Let me now determine at which pressure the lattice parameter b of Zn3GaNi3Sb (Amm2) equals 5.4176 Å to within 0.0070 Å. I calculate it with SevenNet-l3i5, running SevenNet. Runs are possible at 0, 4, 8 and 12 GPa, and at no other settings.

The first run, at 0 GPa, gives 5.4688 Å. So far the result is too high, and I know that pressure usually shortens the lattice parameters. That points me to 8 GPa. It gives 5.3685 Å. From a straight line through the two latest points I estimate about 4.1 GPa. So I run at 4 GPa, the nearest setting available, and find 5.4128 Å. That is within the tolerance, so I stop here.